# Crystals that contain indium: finding a match for a target effective electron mass

The question is which of 13 crystals that contain indium reaches an effective electron mass of 0.194 mₑ, give or take 0.010 mₑ. Each candidate gets its own PBEsol calculation in SIESTA.

From earlier calculations we already know the minimum direct gap for every candidate. The table lists them.

```json
[
  {"candidate": "AlIn3O6 (R3)", "minimum direct gap (eV)": 1.786},
  {"candidate": "Al2InSbAs2 (Imm2)", "minimum direct gap (eV)": 0.485},
  {"candidate": "LaInAu2O4 (C2/m)", "minimum direct gap (eV)": 1.279},
  {"candidate": "LuInSi2O7 (C2)", "minimum direct gap (eV)": 3.377},
  {"candidate": "Al5In3N8 (P3m1)", "minimum direct gap (eV)": 0.527},
  {"candidate": "Ga2InP3 (C222_1)", "minimum direct gap (eV)": 1.331},
  {"candidate": "Y4AlInN6 (P3m1)", "minimum direct gap (eV)": 1.473},
  {"candidate": "YScIn2N4 (I-4m2)", "minimum direct gap (eV)": 1.136},
  {"candidate": "Sc3InN4 (C2/m)", "minimum direct gap (eV)": 1.397},
  {"candidate": "YInN2 (P3m1)", "minimum direct gap (eV)": 0.734},
  {"candidate": "GaInGeO4 (R3m)", "minimum direct gap (eV)": 1.479},
  {"candidate": "AlGaIn2N4 (P3m1)", "minimum direct gap (eV)": 0.696},
  {"candidate": "ScInCdO4 (R3m)", "minimum direct gap (eV)": 1.248}
]
```

In crystals that contain indium, the trend from earlier results is that the effective electron mass is mostly larger where the minimum direct gap is larger. We'll let that guide the choice.

First up is LuInSi2O7: 0.448 mₑ. Too high. Next is AlIn3O6, whose minimum direct gap is smaller at 1.786 eV, and it gives 0.199 mₑ. This crystal fits, and the search ends after two runs.